We search for the biaxial strain in the (0001) plane that sets the maximum zone-centre phonon frequency without LO shift of ZnS (P6_3mc) to 331.07 cm⁻¹ within 0.70 cm⁻¹. Each run uses PBEsol in VASP 6.6.1. Calculations are available only at -1.6, -0.8, 0, +0.8 and +1.6 %.

The initial setting is 0 %. It yields 337.92 cm⁻¹. The first value is too high. To learn which way to move, we run at +0.8 %. This gives 334.49 cm⁻¹.

A linear estimate places the target near +1.60 %. The closest available setting is +1.6 %. The run gives 331.46 cm⁻¹. The target, 331.07 cm⁻¹, is thus met within the tolerance. In total the search took three runs.